**Matching a prescribed substitution energy within a set of iodine-doped crystals**

Among 8 iodine-doped crystals, we search for one with a substitution energy of 1.1 eV within 0.1 eV. Candidates are computed one by one using PET-OMat-S in UPET 0.3.1.

For each candidate, the distance to the site's neighbours from earlier calculations is shown below.

<table>
<tr><th>candidate</th><th>crystal structure</th><th>defect</th><th>mean distance to neighbours (Å)</th></tr>
<tr><td>GeSb2Te4</td><td>R3m</td><td>I-doped, cell of 28 atoms</td><td>3.22</td></tr>
<tr><td>LiGaSe2</td><td>Pna2_1</td><td>I-doped, cell of 32 atoms</td><td>2.85</td></tr>
<tr><td>Zn3HgTe2S2</td><td>P3m1</td><td>I-doped, cell of 48 atoms</td><td>2.99</td></tr>
<tr><td>HfCu2Se3</td><td>C2/m</td><td>I-doped, cell of 24 atoms</td><td>2.97</td></tr>
<tr><td>InS</td><td>–</td><td>I-doped, sheet, cell of 36 atoms</td><td>3.00</td></tr>
<tr><td>GaCuSeS</td><td>Cc</td><td>I-doped, +0.75% biaxial strain in the (001) plane, cell of 32 atoms</td><td>2.76</td></tr>
<tr><td>Al2S3</td><td>Cc</td><td>I-doped, cell of 30 atoms</td><td>2.63</td></tr>
<tr><td>Zn3SeS2</td><td>P3m1</td><td>I-doped, cell of 48 atoms</td><td>2.78</td></tr>
</table>

For iodine-doped crystals, earlier results show that a larger distance to the site's neighbours mostly goes with a lower substitution energy. This trend guides the choice of the next candidate. We begin with I-doped Al2S3, obtaining 1.3 eV. Next is I-doped GaCuSeS, whose distance to the site's neighbours of 2.76 Å is larger. Its result is 1.4 eV. For I-doped GaCuSeS, the value departs from the target despite the guidance from distance to the site's neighbours. Other factors evidently matter, and the search goes on. Since the value is too high, I-doped LiGaSe2 is tried next, having a larger distance to the site's neighbours of 2.85 Å. It yields 0.8 eV. Linear estimation from the latest pair suggests a distance to the site's neighbours near 2.80 Å, so I-doped Zn3SeS2 (2.78 Å) is next, yielding 1.1 eV. Since this agrees with the target of 1.1 eV, the search ends with this crystal.